## The defect formation energy of sodium vacancies: a targeted screening

Among 11 sodium vacancies, we seek one whose defect formation energy equals 3.180 eV within 0.100 eV, evaluating the candidates one after another with SevenNet-0 in SevenNet 0.13.0. Values of the outward shift of the neighbours from earlier calculations are available for all candidates and appear in the table that follows.

```
candidate	crystal structure	defect	mean outward shift of neighbours (Å)
NaLaSeO	R3m	Na vacancy, cell of 27 atoms	0.1
KNaSb2O6	R3	Na vacancy, cell of 39 atoms	0.1
NaCd3	Fm-3m	Na vacancy, cell of 31 atoms	-0.4
NaScO2	R-3m	Na vacancy, cell of 27 atoms	0.1
Na4Li2MnCl8	I4/mmm	Na vacancy, cell of 29 atoms	0.0
Na4LiF5	R-3m	Na vacancy (site 1 of 2), cell of 29 atoms	0.2
Na5ReO6	C2/m	Na vacancy (site 3 of 3), cell of 35 atoms	0.1
Na6CuAuO4	Cmmm	Na vacancy (site 3 of 4), cell of 47 atoms	0.2
Na6GeSe	P-6m2	Na vacancy (9-fold site), cell of 23 atoms	-0.3
Na2NbBiO6	R3	Na vacancy (site 1 of 2), cell of 29 atoms	0.1
NaAlO2	R-3m	Na vacancy, +1.2% biaxial strain in the (0001) plane, cell of 27 atoms	0.0
```

Since earlier results for sodium vacancies show a larger outward shift of the neighbours mostly accompanying a higher defect formation energy, the search among them relied on this tendency.

1. Starting with the Na vacancy in Na4LiF5, the calculated defect formation energy is 5.252 eV.
2. The value exceeds the target, so the next candidate has a smaller outward shift of the neighbours. This is the Na vacancy in Na4Li2MnCl8, with 0.0 Å, and it gives 2.933 eV.
3. This is too low, so a crystal with a larger outward shift of the neighbours comes next: the Na vacancy in KNaSb2O6, whose outward shift of the neighbours is 0.1 Å. It gives 3.238 eV.

Since this result lies within the tolerance, the crystal is the one sought, and no further candidates were needed.